**The biaxial strain in the (0001) plane required for a chosen density in Si2Ge2SnC (P3m1)**

At which biaxial strain in the (0001) plane does the density of Si2Ge2SnC (P3m1) come to 4.87 g/cm³, to within 0.02 g/cm³? We answer this question with PET-MAD-S 1.6+D3(BJ) calculations in UPET. Runs may be carried out at -2, -1, 0, +1 and +2 %, and at no other settings.

The calculation at 0 %, our starting point, gives 4.79 g/cm³.

As the value found so far is too low and stretching a crystal usually lowers its density, the search continues with -1 %. The result at this setting is 4.87 g/cm³. The result therefore meets the target within the tolerance. In total, two runs were needed.